Using HSE06 in VASP, the band gap of 8 crystals that contain thallium is calculated one candidate at a time until one lies within 0.200 eV of 2.669 eV. The geometries were taken from an earlier relaxation with PBEsol. Each candidate's mean atomic mass is known beforehand and is given here.

```
candidate	structure	mean atomic mass (u)
Rb2ScTlCl6	Fm-3m	63
TlBiS2	R-3m	119
GaTlAsP	R3m	95
CsTiTlCl6	P3m1	66
CsTiTlF6	P3m1	55
CsTlSnF6	P3m1	63
InTlTe5	I-4	137
Tl2PbSe3	C2/m	142
```

The choice is guided by earlier results for crystals that contain thallium, in which a higher mean atomic mass mostly coincides with a smaller band gap.

The first candidate is CsTiTlF6, with a band gap of 5.280 eV. This lies above the target. With its higher mean atomic mass of 95 u, GaTlAsP is calculated next and gives 0.333 eV. A linear estimate from the last two results places the target near a mean atomic mass of 76 u. The closest remaining candidate is CsTiTlCl6, at 66 u, with 3.351 eV. The search produced no match. Its rule and the results obtained narrow the required mean atomic mass to between 66 u and 95 u, and no candidate still untested lies in that range. Of the crystals computed, CsTiTlCl6 gave the closest value, 3.351 eV.